Our question: among 14 crystals that contain niobium, which one has a shear modulus of 65 GPa, to within 2 GPa? Each candidate is calculated separately with SevenNet-0 in SevenNet.

Before we start, it helps to look at the formation energy of each candidate, which is known from earlier calculations.

| candidate | structure | formation energy (eV/atom) |
|---|---|---|
| ZrTi2NbO8 | P-1 | -2.9683 |
| NbMo3 | P-1 | -0.1345 |
| ZrHf2NbO8 | R3m | -3.1570 |
| NbCo3Rh3W | P-4m2 | -0.2140 |
| Li2NbOsO6 | R3 | -1.9243 |
| Sc2TaNbO8 | C2 | -3.0927 |
| NbSbO5 | Cmc2_1 | -1.8593 |
| Hf2NbGeO8 | C2/m | -2.6323 |
| TiNbCo6 | P4/mmm | -0.2372 |
| TaNbV4 | F-43m | -0.0897 |
| Zr2TiNbSi4 | Pm | -0.8284 |
| ZrHf2NbN4 | P2/m | -1.5845 |
| Hf6TaNbC8 | C2/m | -0.9215 |
| Nb4Cr4CN3 | Amm2 | -0.6880 |

Among crystals that contain niobium, earlier results show that the shear modulus is mostly lower when the formation energy is higher. This guides our choice of candidate. Our first calculation is for Hf6TaNbC8, with a result of 144 GPa. We are above the target, so we go to TaNbV4, whose formation energy of -0.0897 eV/atom is higher. This gives 47 GPa. From a linear estimate through the last two points, the target lay near a formation energy of -0.2441 eV/atom. The nearest candidate left was TiNbCo6, with -0.2372 eV/atom. Its result was 57 GPa. Too low. The next candidate should have a lower formation energy, so we take Nb4Cr4CN3, at -0.6880 eV/atom, and get 64 GPa. This lies within the tolerance, so the search ends with this crystal.